There are 8 crystals that contain ruthenium to choose from. We want a product of resistivity and mean free path of 5.164 ×10⁻¹⁶ Ω m², with a tolerance of 0.200 ×10⁻¹⁶ Ω m². Quantum ESPRESSO computes one candidate at a time with PBE.

The table gives the Fermi velocity for each candidate. These values come from earlier calculations.

| candidate | structure | mean Fermi velocity (×10⁵ m/s) |
|---|---|---|
| AlAgRhRu | F-43m | 2.8 |
| IrRu2 | Immm | 5.6 |
| RhRu | P-3m1 | 4.3 |
| IrRu | P4/mmm | 6.7 |
| IrRu | P-3m1 | 5.0 |
| Al2NiRu | Heusler | 4.4 |
| AlNiAgRu | F-43m | 2.5 |
| NbRuCN | P3m1 | 3.0 |

We limit the rule to crystals that contain ruthenium. For these, earlier results show that a higher Fermi velocity mostly means a smaller product of resistivity and mean free path. The next candidate is chosen accordingly. The search begins with Al2NiRu. It gives 13.012 ×10⁻¹⁶ Ω m². This is too high. So a crystal with a higher Fermi velocity comes next. That is IrRu (P4/mmm), with a Fermi velocity of 6.7 ×10⁵ m/s. It gives 3.955 ×10⁻¹⁶ Ω m². This is too low. So a crystal with a lower Fermi velocity comes next. That is IrRu2, with a Fermi velocity of 5.6 ×10⁵ m/s. It gives 4.256 ×10⁻¹⁶ Ω m². The result lies below the target. So we move to a lower Fermi velocity. IrRu (P-3m1), with 5.0 ×10⁵ m/s, gives 5.253 ×10⁻¹⁶ Ω m². This crystal meets the target of 5.164 ×10⁻¹⁶ Ω m². The search stops here.